What strain along [100] under uniaxial stress puts the density of Ta3N5 (Cmcm) at 9.994 g/cm³? Within 0.009 g/cm³ is good enough. We try settings one by one with PET-OMAD-S in UPET. The choices are -3, -1.5, 0, +1.5 and +3 %. Those are the only settings we can run.

Start with 0 %. It comes out at 10.037 g/cm³. So far the value is too high. We know that stretching a crystal usually lowers its density. So the next setting is +3 %. It gives 9.951 g/cm³.

Draw a straight line through the last two runs. It hits the target at about +1.5 %. The nearest setting we can use is +1.5 %. There we get 9.995 g/cm³. That is inside the tolerance. We end the search after three runs.